It is to be determined at which biaxial strain in the (0001) plane the band gap of AlInP2 (P3m1) is 1.234 eV, with a tolerance of 0.004 eV. PBE calculations in the unnamed code are used for this. Runs are possible at -0.5, 0, +0.5 and +1 % and at no other settings.

A first run was made at +0.5 %, giving 1.274 eV. This value is too high, and from a single run the direction of the correction cannot be told, so a second run was made at +1 %. It gave 1.234 eV. The value is accepted, since it falls within the tolerance of the target. The search ends after two runs.